The goal is a density of states near the Fermi level of 1.25 states/eV per atom, within 0.03 states/eV per atom, and the candidates are 12 films that contain iridium. Calculations with PBEsol in VASP are done for one candidate at a time. The following table gives the mean nearest-neighbour distance of the candidates, based on earlier calculations.

```
candidate       crystal structure                     film  mean nearest-neighbour distance (Å)
IrRu2Ge(110)                    –   8 Å, Ge at the surface                               2.6549
CuIr(11-20)               WC type                    4.0 Å                               2.4691
Al2Cu2Ir(0001)                  –  10 Å, Ir at the surface                               2.4186
Zr2Ir(101)                 I4/mcm                    4.3 Å                               2.5719
Ni3IrSi4(001)                   –   9 Å, Ir at the surface                               2.3356
Al2RhIr(110)               P4/mmm                    8.4 Å                               2.5335
Li2GaIr(110)                F-43m                    4.2 Å                               2.5006
PtIrSi2(010)               P2_1/m                    3.6 Å                               2.3498
IrRe3(100)                 I4/mmm                    7.7 Å                               2.5915
IrRuSi4(11-20)               R-3m                    3.8 Å                               2.3476
IrRuGe2(010)               Pmn2_1                    5.9 Å                               2.4911
Mg5Rh3Ir2(110)                  –  11 Å, Ir at the surface                               2.6406
```

Since earlier results for films that contain iridium mostly pair a larger mean nearest-neighbour distance with a higher density of states near the Fermi level, the mean nearest-neighbour distance of each candidate serves as a guide to its density of states near the Fermi level.

The search begins with PtIrSi2(010). Its density of states near the Fermi level is 0.50 states/eV per atom. That is too low. A candidate with a larger mean nearest-neighbour distance is needed, so Zr2Ir(101) (2.5719 Å) comes next and gives 1.24 states/eV per atom. The result lies within the tolerance, which makes this the crystal the search set out to find.